Search over thickness of a film with (001) faces for a chosen band gap of AlN (rock salt)

Using HSE06@PBE in GPAW 26.7.0, I search for the thickness of a film with (001) faces that gives AlN (rock salt) a band gap of 4.429 eV, with a tolerance of 0.009 eV. For the structures, I used the result of a relaxation with r2SCAN done before these runs. Only the following settings can be used for a run: 4, 6.1, 8.1 and 10.1 Å.

I start at 4 Å, which gives 4.139 eV. Run one was made at the extreme setting and fell short of the target. With the remaining settings all on one side, 8.1 Å came next. Its result was 4.431 eV. The value is within the tolerance, which completes the search in two runs.